I looked for the biaxial strain in the (100) plane that brings the volume per atom of AlIn3As2P2 (Cm) to 26.3 Å³, within 0.1 Å³, using PBEsol in GPAW and trying one setting after another. Bear in mind that the calculations can be set up at 0, +1.5, +3 and +4.5 % and at no other settings.

I started at 0 % and got 25.2 Å³.
Since the value was too low and stretching a crystal usually gives it more volume, the sensible next step was +3 %. It gave 26.3 Å³.
Since this lies within the tolerance, the search was complete after two runs.